Target: a minimum direct gap of 6.511 eV, within 0.200 eV. Candidates: 14 crystals of two elements. Each is calculated in turn with PBE0 in VASP 6.6.1. Each crystal structure was first relaxed with r2SCAN. The present values were calculated afterwards.

Known mean atomic masses of the candidates:

```
candidate             mean atomic mass (u)
FeSi (P2_13)                         41.97
GaAs (zinc blende)                   72.32
Mg2Sn (antifluorite)                 55.77
AlN (wurtzite)                       20.49
GaP (zinc blende)                    50.35
TiC (zinc blende)                    29.94
GaSb (zinc blende)                   95.74
SiC (zinc blende)                    20.05
Sc2Se3 (Pnma)                        65.37
MgSe (zinc blende)                   51.64
Nb2O5 (Pmmn)                         37.97
CdTe (wurtzite)                     120.00
ZrO2 (P2_1/c)                        41.07
ZrC (zinc blende)                    51.62
```

Earlier results for crystals of two elements show a trend. Those with a higher mean atomic mass mostly have a smaller minimum direct gap. This guides the choice of candidates.

First, CdTe is tried. Its minimum direct gap is 2.150 eV. The result falls short. The search moves to a lower mean atomic mass. The candidate is Mg2Sn, at 55.77 u. The result is 2.680 eV. Since the value is too low, SiC follows. Its mean atomic mass of 20.05 u is lower. The calculation gives 6.497 eV. This crystal matches the target of 6.511 eV. The search is complete after three runs.